Which of 9 crystals that contain calcium has a degree of spin polarisation near the Fermi level of 29.4 %, to within 3.0 %? To answer this, the degree of spin polarisation near the Fermi level is calculated for individual candidates in turn, using r2SCAN in the unnamed code. The crystal structures used here had previously been relaxed with PBEsol. For all candidates, the mean atomic mass is available in advance, as given in the following table.

| candidate | structure | mean atomic mass (u) |
|---|---|---|
| BaCaRu2O6 | P4/mmm | 48 |
| CaRuO3 | cubic perovskite | 38 |
| SrCaRu2O6 | P4/mmm | 43 |
| CaTiAsBr | Pmm2 | 61 |
| CaFeSO | P6_3mc | 36 |
| BaCaRu2O6 | Pm | 48 |
| CaMnBi2 | P4/nmm | 128 |
| SrCaRu2O6 | I-42m | 43 |
| CaMnAsBr | Pmm2 | 62 |

The selection relies on a trend seen in earlier results for crystals that contain calcium: those with a higher mean atomic mass mostly have a lower degree of spin polarisation near the Fermi level.

The first candidate is CaFeSO, whose degree of spin polarisation near the Fermi level comes out as 100.0 %.

The result lies above the target, so CaMnBi2 is taken next because of its higher mean atomic mass of 128 u. It gives 29.9 %.

This crystal meets the target of 29.4 % within the tolerance and is the one sought.